This section finds the pressure that gives Fe3Pt (Cu3Au type) a minimum optical phonon frequency of 156 cm⁻¹, within 1 cm⁻¹. All runs used MEAM as implemented in LAMMPS 22 Jul 2025. Only 0, 3, 6, 9 and 12 GPa are available as settings for the runs.

The first run, at 3 GPa, gives 149 cm⁻¹. Too low. The next run, at 0 GPa, shows which way to go: it gives 145 cm⁻¹.

From a straight line through the last two results, the target lies at about 8.2 GPa. At 9 GPa, the closest setting, the value is 156 cm⁻¹. The search stops here, since the result matches 156 cm⁻¹ within the tolerance.